To establish the biaxial strain in the (0001) plane at which the density of HfAl2 (P6_3/mmc) equaled 7.68 g/cm³ to within 0.02 g/cm³, a series of PBEsol calculations was run in VASP. Only the settings -1.6, -0.8, 0, +0.8 and +1.6 % were available for the calculations.

The search began at 0 %, which gave 7.60 g/cm³.

It is known that stretching a crystal usually lowers its density. As the current value was too low, -0.8 % was tried next and yielded 7.69 g/cm³. The target of 7.68 g/cm³ was thus met within the tolerance, and no further runs were made.